The question is which share of O replaced by N brings the distance to the site's neighbours of Ga2O3 (C2/m) to 1.947 Å, within 0.003 Å. It is answered by CHGNet 0.3.0 calculations carried out with the chgnet package. Runs are available at 0, 5.56, 8.33 and 16.67 % and at no intermediate or further settings.

The first calculation is done at 16.67 % and gives 1.981 Å.

The first run used a setting at one end of the available range, and the result was too high. Only settings on one side are therefore left, and 5.56 % was run next. It gave 1.933 Å.

A straight line through the last two runs reaches the target at about 8.8 %. The nearest available setting is 8.33 %, which gives 1.948 Å.

At 8.33 %, the result of 1.948 Å meets the target of 1.947 Å. In total three runs were needed.

The runs described above are listed in the following table in order of execution.

| share replaced (%) | mean distance to neighbours (Å) |
|---|---|
| 16.67 | 1.981 |
| 5.56 | 1.933 |
| 8.33 | 1.948 |